This work finds, by PBEsol calculations with VASP, the share of Ga replaced by Al for which the formation energy of Ga2TeSeS (Cc) equals -0.705 eV/atom to within 0.010 eV/atom. Runs are available at 0, 25, 50, 75 and 100 % and at no intermediate values.

The first run, at 0 %, gives -0.518 eV/atom. An initial calculation at the limit of the range gave a value above the target. Only settings in one direction are therefore left, and 50 % follows with -0.636 eV/atom. A straight line through the last two runs reaches the target near 79 %. The nearest available setting, 75 %, gives -0.703 eV/atom. This lies within the tolerance of the target, so the search ends after three runs.